## Finding the pressure at which CdSe (wurtzite) reaches a set lattice parameter a

The question is at which pressure the lattice parameter a of CdSe (wurtzite) comes to 4.1857 Å, within 0.0040 Å. The runs use bond-order in LAMMPS 22 Jul 2025. Runs are possible only at 0, 1, 2 and 4 GPa.

Run 1 is at 0 GPa. It gives 4.2710 Å. The value is too high. We know that pressure usually shortens the lattice parameters. So we move to 2 GPa. The result is 4.2265 Å. A straight line through the last two runs reaches the target at about 3.8 GPa. The nearest available setting is 4 GPa. It gives 4.1879 Å. This matches 4.1857 Å within the tolerance. The search stops after three runs.